# Finding the pressure at which GeBi2Te2Se2 (R-3m) reaches a target lattice parameter a

Target: a lattice parameter a of 3.962 Å for GeBi2Te2Se2 (R-3m), with a tolerance of 0.010 Å. We vary the pressure and calculate each case with r2SCAN in VASP. The available runs are at 0, 2, 4 and 6 GPa only.

We start at 0 GPa and get 4.192 Å. So far the result is too high. The physics helps here: pressure usually shortens the lattice parameters. Following that, we run 2 GPa and obtain 4.107 Å.

A straight line through the last two runs reaches the target at about 5.4 GPa. The nearest available setting is 6 GPa, and it gives 3.957 Å. This is close enough to 3.962 Å, within the tolerance. The search ends after three runs.